We have 12 crystals that contain ruthenium, and we want the one whose density of states near the Fermi level comes to 0.679 states/eV per atom, give or take 0.050 states/eV per atom. Each candidate gets its own rSCAN calculation in GPAW. The geometry of each crystal comes from an earlier relaxation with r2SCAN.

The mean atomic mass is known for each crystal on the list:

```
candidate    structure  mean atomic mass (u)
Ni3Ru       Cu3Au type                 69.29
RuAs         NiAs type                 88.00
Al4CuRu           I422                 45.42
HfNiRu2Si4          Pm                 68.96
Al3NiRu2         P-3m1                 56.96
PtRuW2            Pmm2                165.96
Al4Ni3Ru        P4/mmm                 48.13
Pd3Ru       Cu3Au type                105.08
TaAlRhRu          P4mm                102.98
Al3CuRu2        P4/mmm                 57.77
NbAlRhRu          P4mm                 80.97
VRu3        Cu3Au type                 88.54
```

Earlier results for crystals that contain ruthenium show that those with a higher mean atomic mass mostly have a higher density of states near the Fermi level, and we use this to guide the choice.

1. Our first choice is Al4CuRu, and we get 0.462 states/eV per atom.
2. With the value below the target, Al3CuRu2 is tried next for its higher mean atomic mass of 57.77 u. The result is 0.312 states/eV per atom.
3. With Al3CuRu2 we actually got further from the target, which the rule of thumb didn't predict. Clearly the mean atomic mass doesn't decide everything. As the result falls short of the target, NbAlRhRu, with a higher mean atomic mass of 80.97 u, is calculated next and gives 0.612 states/eV per atom.
4. From the last two results, a straight line says we need a mean atomic mass of roughly 86.15 u. Among the remaining crystals, RuAs is nearest with 88.00 u. Its result is 0.665 states/eV per atom.

This result is close enough to 0.679 states/eV per atom, which makes it the crystal we were after.